Which of 11 crystals that contain boron has a minimum direct gap of 3.96 eV, within 0.06 eV? We calculate the minimum direct gap with HSE06@PBE in GPAW 26.7.0, one candidate after another. For the structures, we rely on a prior relaxation with PBE+D3(BJ).

We start from the known mean atomic mass of the candidates, listed below.

| candidate | structure | mean atomic mass (u) |
|---|---|---|
| AlB3PN3 | P3m1 | 16.55 |
| GaB3AsN3 | Cm | 27.39 |
| AlB3N4 | P-6m2 | 14.43 |
| AlB5P3N3 | C2 | 18.00 |
| B2PN | C2/m | 16.65 |
| Al3B3As4P2 | Amm2 | 39.58 |
| InB5Sb3N3 | C2 | 48.01 |
| AlB5P2N4 | Amm2 | 16.58 |
| AlBPN | R3m | 20.69 |
| GaB3P2N2 | Pmm2 | 24.01 |
| GaBPN | R3m | 31.38 |

Among crystals that contain boron, a higher mean atomic mass mostly goes with a smaller minimum direct gap, according to earlier results. The search uses this to pick the next candidate.

We calculate AlB5P3N3 first and obtain 2.62 eV.

The result is too low. A lower mean atomic mass points to AlB3PN3, with 16.55 u, and the calculation gives 2.55 eV.

Contrary to the rule of thumb, AlB3PN3 takes the result further from the target, which shows that the mean atomic mass is not all that counts. We continue with AlB3N4, whose mean atomic mass is lower at 14.43 u, because the last result is too low. This yields 3.97 eV.

With this value within the tolerance, the search has found its crystal after three runs.